# Finding a target volume per atom among crystals that contain molybdenum

The question is which of these 11 crystals that contain molybdenum has a volume per atom of 18.1 Å³, within 0.1 Å³. The volume per atom is calculated with PBE+D3(BJ) in VASP, one candidate at a time.

The table below gives the known mean atomic mass of each candidate.

```
candidate          mean atomic mass (u)
WMoS4 (P-3m1)                        68
Mo4Te2Se5S (P3m1)                    89
Ta2NbMoSe8 (Imm2)                    99
Mo3SnS8 (Imm2)                       55
NbW2MoSe8 (Pmm2)                     99
ReMoS4 (Pm)                          68
ReW2MoS8 (P-6m2)                     76
Mo4TeSe6S (Pm)                       85
W2MoSe2S4 (Cm)                       83
Nb2Mo2Se7S (P3m1)                    80
ZrW2MoSe8 (P-6m2)                    99
```

In earlier results for crystals that contain molybdenum, the mean atomic mass and the volume per atom mostly rise together. A higher mean atomic mass therefore points to a larger volume per atom, and that guides the choice.

1. Starting with Mo4Te2Se5S, the calculated volume per atom is 20.4 Å³.
2. The last result lies above the target. Going to a lower mean atomic mass, the choice is WMoS4 with 68 u, giving 17.3 Å³.
3. Drawing a straight line through the last two results gives a mean atomic mass of roughly 73 u. The closest remaining match is ReW2MoS8 at 76 u, with a result of 17.3 Å³.
4. To bring the value up, the next candidate has a higher mean atomic mass: W2MoSe2S4 (83 u). The result is 18.1 Å³.

This is close enough to 18.1 Å³, and the search ends here after four runs.